At which pressure does the minimum direct gap of ZnGa4HgS8 (C2) reach 2.67 eV, within 0.01 eV? We answer this with HSE06@PBE calculations in GPAW. Prior relaxation of the structures used PBE. Runs can be carried out only at 0, 1.5, 3 and 6 GPa, with no intermediate settings.

Starting from 0 GPa, the calculation gives 2.58 eV. The opening run at the edge of the range produced a value that is too low. With one side excluded, the search continues at 1.5 GPa, which yields 2.67 eV. The result is close enough to the target of 2.67 eV, so no further runs are needed.